The goal is a lattice parameter c of 19.0957 Å for Zn2SeS (R3m), within 0.0100 Å. We look for the pressure that gives it. The runs use Stillinger-Weber in LAMMPS. Nothing between the listed points is computed. The available settings are 0, 1.5, 3 and 4.5 GPa.

We start at 1.5 GPa. The result is 19.2854 Å. Right now we are too high. From physics, pressure usually shortens the lattice parameters. So the next run should use 3 GPa. That run gives 19.1953 Å. A linear estimate from the last two points puts the target near 4.7 GPa. We run at 4.5 GPa, the closest available setting. That gives 19.0983 Å. This meets the target 19.0957 Å within the tolerance. No more runs are needed.